Finding a crystal with a chosen electron affinity among films that contain tantalum

Which of 9 films that contain tantalum has an electron affinity of 1.963 eV, within 0.040 eV? The electron affinity is calculated with PBE0@PBE in GPAW 26.7.0, one candidate at a time. The structures used were those relaxed previously with PBE, a separate method. For each candidate, previous calculations provide the band gap, as shown below.

```
candidate         crystal structure    film  band gap (eV)
LiTaO3(11-20)                   R3c   5.2 Å           6.31
Ta3N5(001)                     Cmcm  15.5 Å           3.04
TaAlO4(110)                    C2/m  10.9 Å           6.39
TaGaC2(11-20)                   R3m   6.9 Å           2.04
Na2TaNbO6(11-20)                R-3  11.1 Å           5.37
YTaO4(010)                     P2/c   5.5 Å           7.32
TaNO(001)                    P2_1/c   5.2 Å           3.75
Ta2O5(010)                     Pmmn   6.6 Å           4.41
TaNbO5(010)                      Cm   9.6 Å           4.80
```

Previous calculations on films that contain tantalum show a tendency for the electron affinity to be smaller when the band gap is larger, and this informs the selection.

The first candidate is TaNbO5(010), whose electron affinity comes out as 3.007 eV. Since the result is too high, YTaO4(010) is chosen next for its larger band gap of 7.32 eV. The result is 1.949 eV. This crystal is the one sought, and the search ends here.